**Finding the pressure that gives ZrSi3O8 (R3m) a chosen lattice parameter a**

At what pressure is the lattice parameter a of ZrSi3O8 (R3m) equal to 5.4654 Å, within 0.0020 Å? Rigid-ion Morse calculations in LAMMPS give the answer. Runs are possible only at the following settings: 0, 0.5, 1, 1.5 and 2 GPa.

At 0 GPa the result is 5.5032 Å. So far the result is too high. Because pressure usually shortens the lattice parameters, the search moves to 0.5 GPa, which gives 5.4925 Å. A straight line through the last two runs reaches the target at about 1.77 GPa. The nearest available setting is 2 GPa, which gives 5.4615 Å. The target lies between the results at 0.5 GPa and 2 GPa. The next run, at 1.5 GPa between them, gives 5.4717 Å. The search ends without a match. The target of 5.4654 Å falls between the results for 1.5 GPa and 2 GPa, which are adjacent settings, and both miss the tolerance. 2 GPa comes closest at 5.4615 Å. Linear interpolation puts the target near 1.81 GPa.